We search 10 sheets that contain molybdenum for one with a minimum direct gap of 1.585 eV, within 0.020 eV. One candidate at a time is calculated with r2SCAN+D3(BJ) in GPAW.

The following table gives the mean nearest-neighbour distance of the candidates, taken from earlier calculations.

```
candidate          form  mean nearest-neighbour distance (Å)
WMoTe4     single layer                                2.733
WMoSe4     single layer                                2.526
MoTeS      single layer                                2.519
Mo2Se3S    single layer                                2.463
MoS2       single layer                                2.402
Mo2SeS3    single layer                                2.420
MoSe2          2 layers                                2.534
MoTeSe         4 layers                                2.595
MoSeS      single layer                                2.440
W3MoSeS7   single layer                                2.412
```

For sheets that contain molybdenum, earlier results give a useful rule: when the mean nearest-neighbour distance is larger, the minimum direct gap is mostly smaller. The choice below follows this rule.

The first calculation is for MoSeS and gives 1.671 eV.

This is too high, so the next candidate should have a larger mean nearest-neighbour distance. We take MoTeS, whose mean nearest-neighbour distance is 2.519 Å. It gives 1.506 eV.

Linear estimate: a mean nearest-neighbour distance of about 2.481 Å. Nearest candidate left: Mo2Se3S, with 2.463 Å. Result: 1.604 eV.

This matches the target of 1.585 eV within the tolerance, so this crystal is the one we are looking for.